Share of Si replaced by Sn required for a given mean nearest-neighbour distance of Si5Ge4C (Imm2)

At which share of Si replaced by Sn does the mean nearest-neighbour distance of Si5Ge4C (Imm2) come to 2.285 Å, within 0.009 Å? Calculations with PET-OMat-S, performed in UPET, are used to answer this. Calculations are available only at the following settings: 0, 40, 60, 80 and 100 %.

The starting point is 100 %. The result there is 2.505 Å.

The opening run was placed at the end of the range and returned a value above the target. This leaves candidate settings on one side only. The run at 80 % follows and yields 2.433 Å.

The linear estimate based on the last two runs is approximately 39 %. The closest setting that can be used is 40 %, and it yields 2.291 Å.

This meets the tolerance, and the search is complete after three runs.